Among 12 films with (10-10) faces, one with an ionisation energy of 11.18 eV, within 0.20 eV, is sought. The ionisation energy is obtained with HSE06@PBE in GPAW 26.7.0, one candidate per run. All structures had previously been relaxed with PBEsol.

The band gap of each candidate is known from earlier calculations and is listed below.

| candidate | crystal structure | film | band gap (eV) |
|---|---|---|---|
| PbSnS2(10-10) | R-3m | 8.3 Å | 0.878 |
| AlP(10-10) | wurtzite | 10.0 Å | 2.588 |
| BaNaP(10-10) | P-62m | 13.6 Å | 1.192 |
| BeO(10-10) | wurtzite | 14.0 Å | 7.339 |
| Si5Se2O8(10-10) | – | 7 Å, Se at the surface | 2.559 |
| Cs5RbCl6(10-10) | P-3m1 | 4.2 Å | 4.785 |
| ZnTe(10-10) | wurtzite | 11.1 Å | 2.559 |
| Sr2MgH5I(10-10) | – | 9 Å, I at the surface | 3.017 |
| LuF3(10-10) | P-3m1 | 10.1 Å | 9.216 |
| NaLi2H3(10-10) | P-3m1 | 7.9 Å | 3.008 |
| Sr2MgH6(10-10) | – | 9 Å, H at the surface | 2.422 |
| Al6SbAs5(10-10) | P31m | 6.1 Å | 1.382 |

For films with (10-10) faces, earlier results link a larger band gap with a higher ionisation energy in most cases. Candidates are picked on that basis.

Starting with BeO(10-10), the result is 8.42 eV. Since the value is below the target, a crystal with a larger band gap is chosen next. This is LuF3(10-10) (9.216 eV), which gives 11.08 eV. This crystal meets the target, which ends the search.